Searching crystals that contain rhenium for a target density of states near the Fermi level

The density of states near the Fermi level should be 0.87 states/eV per atom, within 0.03 states/eV per atom. Candidates: 13 crystals that contain rhenium, calculated in turn with PBE in VASP 6.6.1. The crystal structures had been relaxed with PBEsol before these calculations. Already available for all candidates is the mean atomic mass:

| candidate | mean atomic mass (u) |
|---|---|
| CrReSe6 (P4/m) | 89.00 |
| Zr2V2ReW (C2/m) | 109.06 |
| NiRe3 (P6_3/mmc) | 154.33 |
| CrReS6 (P4/m) | 53.82 |
| ReMo2 (Fmmm) | 126.04 |
| Cd2ReC2 (Imm2) | 87.01 |
| ReMoO6 (P4/mmm) | 47.27 |
| AlCuRe2 (Pmmm) | 115.74 |
| Mn3In2Re3C2 (P-4m2) | 97.71 |
| SrCaScReO6 (F-43m) | 45.49 |
| NbReSi2Ge2 (Cm) | 80.09 |
| CsGaRe2O6 (P4/mmm) | 67.10 |
| ZnReS4 (P2/m) | 63.31 |

In earlier results for crystals that contain rhenium, mean atomic mass and density of states near the Fermi level mostly rise together: a higher mean atomic mass goes with a higher density of states near the Fermi level. The next candidate is chosen on that basis. Starting with CsGaRe2O6: 0.57 states/eV per atom. Too low, so a crystal with a higher mean atomic mass is next: Zr2V2ReW (mean atomic mass 109.06 u). It gives 0.81 states/eV per atom. From the last two results on a straight line, the target lies at about 119.55 u in mean atomic mass. The run on AlCuRe2 (115.74 u) gives 0.87 states/eV per atom. This crystal is the one that was looked for, and the search ends.